Using PBEsol in VASP, I searched for the share of Te replaced by S that gives SrTe (rock salt) a lattice parameter a of 6.47 Å, within 0.03 Å. My calculations cover 0, 25, 50, 75 and 100 % and nothing else.

The first run, at 75 %, gives 6.17 Å.

The result lies below the target, but the direction is not yet clear from one run, so I try 50 %. That gives 6.33 Å.

A linear estimate gives about 28 %. The nearest setting to that is 25 %, where the result is 6.48 Å.

With this, the search is done. The result is within the tolerance, and it took three runs.